# A wanted band gap among crystals that contain arsenic: search notes

I go through 11 crystals that contain arsenic one by one, calculating the band gap with WC in FLEUR, until one is within 0.06 eV of 1.66 eV. Structure relaxation was done earlier, with PBE.

The mean atomic mass is already known for every candidate:

```
candidate          mean atomic mass (u)
BaCa2AsP (P4mm)                    64.7
Ga3Sb2As (Imm2)                    87.9
AlInBiAs (P3m1)                   106.4
Ga6As5P (Cm)                       68.7
Al3BSb2As2 (Pmm2)                  60.6
AlAs (wurtzite)                    51.0
Al2AsP (P3m1)                      40.0
Ga4SbAs2P (Amm2)                   72.7
Al2BAs2P (Imm2)                    40.9
InPd5As (P4/mmm)                  103.1
Al5Sb2As2P (C2)                    55.9
```

Among crystals that contain arsenic, a higher mean atomic mass has mostly gone with a smaller band gap in earlier results, so I let the mean atomic mass guide my choice.

I start with Ga6As5P: 0.25 eV. Too low, so next a crystal with a lower mean atomic mass: Al2AsP, at 40.0 u. It gives 1.62 eV. It matches 1.66 eV within the tolerance, so this is the crystal I wanted.